The biaxial strain in the (001) plane at which ZrHf3O8 (P1) reaches a set minimum direct gap

This section looks for the biaxial strain in the (001) plane that gives ZrHf3O8 (P1) a minimum direct gap of 7.40 eV, within 0.01 eV. All runs use GLLB-SC in GPAW. These calculations start from structures relaxed with PBEsol. Calculations are available only at 0, +0.5, +1 and +1.5 %.

The first run is at 0 %. It gives 7.53 eV. The first run used an extreme setting. Its value was too high. Only settings on one side remain. The next run uses +0.5 %. It gives 7.48 eV. A straight line through the last two runs reaches the target at about +1.30 %. The nearest available setting is +1.5 %. It gives 7.31 eV. The straight line through the last two points gives +0.97 %. The nearest possible setting is +1 %. There the value is 7.40 eV. This value is close enough to the target. The search is complete.